This memo describes a search among 8 crystals that contain tantalum for one with a transverse speed of sound of 2.977 km/s, within 0.030 km/s. Candidates are calculated one by one with PET-OMat-S in UPET. The candidates and their volume per atom, as obtained in earlier calculations, are listed in the table below.

| candidate | volume per atom (Å³) |
|---|---|
| Ta2WMoN4 (P-6m2) | 10.625 |
| Ta2CrWN2 (P4mm) | 11.917 |
| Ta2PdO6 (P4_2/mnm) | 12.410 |
| Ti2TaRu4Mo (P4/mmm) | 15.087 |
| TaNbC (P2/m) | 14.128 |
| TaW2C3 (P-6m2) | 10.883 |
| Ba2TaRuO6 (P4/mmm) | 13.771 |
| TaVFe2O8 (Amm2) | 12.957 |

Among crystals that contain tantalum, a larger volume per atom has in earlier results mostly gone with a lower transverse speed of sound. The choice of candidates is guided accordingly. The first candidate is Ba2TaRuO6, whose transverse speed of sound comes out as 3.338 km/s. Since the result exceeds the target, the next candidate should have a larger volume per atom. This is Ti2TaRu4Mo (15.087 Å³), which gives 2.236 km/s. Using a linear estimate from the last two results, the target corresponds to a volume per atom of about 14.202 Å³. TaNbC is closest with 14.128 Å³, and its calculation yields 2.992 km/s. The search is therefore complete, with this crystal as the result after three runs.